Mg (hcp): biaxial strain in the (11-20) plane required for a specified mean nearest-neighbour distance

Calculations with PBE in SIESTA are used to find the biaxial strain in the (11-20) plane at which Mg (hcp) has a mean nearest-neighbour distance of 3.095 Å, within 0.004 Å. The workflow accepts -3.6, -2.4, -1.2 and 0 % as settings and no others.

The search starts at 0 %, where the result is 3.180 Å. It is known that stretching a crystal usually moves its atoms apart. As the value so far is too high, -1.2 % is the appropriate next setting. It yields 3.152 Å.

A straight line through the last two runs reaches the target at about -3.6 %. The nearest available setting is -3.6 %, which gives 3.097 Å. This is within the tolerance of the target, and the search ends after three runs.